The question is at which biaxial strain in the (10-10) plane the mean nearest-neighbour distance of InN (wurtzite) reaches 2.137 Å, within 0.001 Å. Calculations with PET-MAD-S 1.6+D3(BJ) in UPET 0.3.1 answer it. Runs are available only at -2.25, -1.5, -0.75 and 0 %.

The first run, at 0 %, gives 2.153 Å.

So far the result is too high. Because stretching a crystal usually moves its atoms apart, the search moved to -0.75 %. That run gave 2.147 Å.

The last two runs, joined by a straight line, point to about -2.00 %. The next run is at -2.25 %, the nearest setting. It gives 2.137 Å.

The search finished after three runs. The last result is within the tolerance.